The task is to find the pressure at which GaCuAg5Sn (Pmm2) has a mean nearest-neighbour distance of 2.80 Å, to within 0.01 Å. The calculations use PBE in VASP 6.6.1. The available settings are 0, 2.5, 5 and 7.5 GPa, and no others can be used for a run.

The starting run at 2.5 GPa comes out at 2.82 Å. The current value is too high, and since pressure usually brings the atoms closer together, we choose 7.5 GPa for the next run. It yields 2.78 Å. Drawing a straight line through the last two points, we expect the target at about 5.0 GPa. At 5 GPa, the nearest setting we can use, the result is 2.80 Å. This is close enough to 2.80 Å, so the search is complete after three runs.